# Pressure needed for a given volume per atom in Nb (bcc)

This search looks for the pressure at which the volume per atom of Nb (bcc) comes to 17.195 Å³, to within 0.070 Å³. PBE calculations, run in CP2K. We can compute at 0, 5, 10 and 15 GPa, and at no setting in between.

The first calculation, at 0 GPa, returns 18.110 Å³. As pressure lowers the volume per atom, a value that is too high calls for a step toward 10 GPa. That run gives 17.190 Å³. Close enough to the target of 17.195 Å³. Search finished. For exactly 17.195 Å³, interpolation gives about 9.95 GPa.